### Matching a wanted formation energy within crystals of four elements

This search runs through 12 crystals of four elements one by one. It stops at a formation energy of -1.120 eV/atom, within 0.100 eV/atom. All calculations use PBEsol in VASP. Earlier calculations give the mean nearest-neighbour distance of each candidate:

| candidate | mean nearest-neighbour distance (Å) |
|---|---|
| SrCaTi2O6 (Fm-3m) | 2.10 |
| Al3GaAsP3 (Amm2) | 2.37 |
| TaNbW2S8 (Cmm2) | 2.36 |
| AlGa4As2P3 (R3m) | 2.37 |
| Li2ZrWO6 (R3) | 1.95 |
| KLiMn3O6 (C2) | 1.98 |
| YSc3Al3N7 (R3m) | 2.16 |
| Al2AgAuO4 (C2/m) | 1.96 |
| TaAlSe2O2 (Cmmm) | 2.14 |
| Ga2CdSiAs4 (I-42m) | 2.42 |
| ZrNb2MoN4 (P-3m1) | 2.20 |
| AlSb2AsP2 (I-4m2) | 2.52 |

Among crystals of four elements, a larger mean nearest-neighbour distance mostly goes with a higher formation energy. Earlier results show this. The choice of candidate follows it.

Ga2CdSiAs4 is calculated first. It gives -0.197 eV/atom.

The value lies above the target. A candidate with a smaller mean nearest-neighbour distance is needed. YSc3Al3N7, at 2.16 Å, gives -1.632 eV/atom.

A straight line through the last two results points to a mean nearest-neighbour distance of roughly 2.25 Å. Among those left, ZrNb2MoN4 is nearest with 2.20 Å. Its result is -1.122 eV/atom.

This is the crystal that was looked for. The search took three runs.